### Finding the biaxial strain in its plane that gives Pt3Te2Se2S2 (single layer) a chosen film height

This section searches for the biaxial strain in its plane that gives Pt3Te2Se2S2 (single layer) a film height of 3.44 Å, within 0.01 Å, using PET-OMAD-S+D3(BJ) in UPET. Runs are limited to -1, 0, +1 and +2 %, and no other setting can be chosen.

A first run at 0 % yields 3.37 Å. That falls short of the target. To learn which way to move, we run a second calculation at +1 % and obtain 3.32 Å. Drawing a straight line through the last two results, we expect the target near -1.4 %. We run the closest available setting, -1 %, and get 3.43 Å. Since this is close enough to 3.44 Å, within the tolerance, no further runs are needed. The search took three runs in total.